Finding the pressure that gives CuI (zinc blende) a set mean nearest-neighbour distance

The mean nearest-neighbour distance of CuI (zinc blende) depends on the pressure. We look for the setting that gives 2.5575 Å, within 0.0020 Å. Each run uses PBEsol in VASP 6.6.1. Our data set gives results at 0, 0.5, 1 and 2 GPa only.

The first run, at 2 GPa, gives 2.5419 Å.

Physics points the way here: pressure usually brings the atoms closer together. With the value too low, we pick 1 GPa. The result is 2.5569 Å. This meets the target of 2.5575 Å. The search ends.